The target was a mean nearest-neighbour distance of 2.3801 Å, within 0.0020 Å, for AlNi3 (Fm-3m), to be reached by choosing the pressure. The calculations were done with PBEsol in VASP. Runs were possible only at 0, 3, 6 and 12 GPa.

The search began at 0 GPa, which gave 2.4233 Å. The value so far was too high. Since pressure usually brings the atoms closer together, the next run used 3 GPa, which gave 2.4115 Å. From the last two runs, a linear estimate placed the target near 11.0 GPa. The closest setting that could be used was 12 GPa, where the value was 2.3807 Å. This met the target within the tolerance. In all, three runs were made.